A screen of crystals that contain iron by net spin moment per atom outside the frozen 4f shells

Using PBE in VASP 6.6.1, we calculate the net spin moment per atom outside the frozen 4f shells of 10 crystals that contain iron one by one until one reaches 1.433 μB, within 0.050 μB.

For each candidate, the volume per atom is already known from previous calculations:

<table>
<tr><th>candidate</th><th>structure</th><th>volume per atom (Å³)</th></tr>
<tr><td>Sm8Cd3Fe</td><td>P6_3mc</td><td>28.6</td></tr>
<tr><td>Nd3Y5Zn2Fe2</td><td>F-43m</td><td>25.1</td></tr>
<tr><td>Dy3Ga2Fe6</td><td>Im-3m</td><td>16.4</td></tr>
<tr><td>Nd3Fe6Rh3Si5</td><td>P-62m</td><td>14.6</td></tr>
<tr><td>NdFe4Sb12</td><td>Im-3</td><td>22.8</td></tr>
<tr><td>ErFe2Co6As5</td><td>Pmmn</td><td>13.8</td></tr>
<tr><td>Dy4Fe7P2</td><td>Pbam</td><td>16.7</td></tr>
<tr><td>Ho3Tm2Cd4Fe2</td><td>Pbam</td><td>23.0</td></tr>
<tr><td>Pr7InFe4Ge12</td><td>P4/m</td><td>20.9</td></tr>
<tr><td>Tm2Fe12Co2Ru3</td><td>R-3m</td><td>13.6</td></tr>
</table>

To choose among the candidates, we use what earlier results for crystals that contain iron show: a larger volume per atom mostly comes with a smaller net spin moment per atom outside the frozen 4f shells.

The first calculation, for Sm8Cd3Fe, gives a net spin moment per atom outside the frozen 4f shells of 0.000 μB.

Because this is too low, we try Nd3Fe6Rh3Si5, which has a smaller volume per atom (14.6 Å³), and obtain 0.005 μB.

The result falls short, and the next choice is Tm2Fe12Co2Ru3, whose volume per atom of 13.6 Å³ is smaller. It yields 1.431 μB.

Tm2Fe12Co2Ru3 meets the target with 1.431 μB, after three runs.